### Finding the pressure at which HgCdSe2 (P3m1) reaches a target lattice parameter c

Using CP2K 2026.2 at the rev-vdW-DF2 level, I search for the pressure that brings the lattice parameter c of HgCdSe2 (P3m1) to 7.113 Å, with a tolerance of 0.008 Å. For this question I was limited to 0, 1, 2, 3 and 4 GPa.

My first run, at 0 GPa, gives 7.208 Å. At this point my result was too high. It is known that pressure usually shortens the lattice parameters, so the next setting I chose was 1 GPa, and it yielded 7.160 Å. The last two runs, joined by a straight line, put the target at roughly 2.0 GPa. At 2 GPa, the nearest available setting, I find 7.118 Å. This matches the target of 7.113 Å within the tolerance, so I stopped the search after three runs.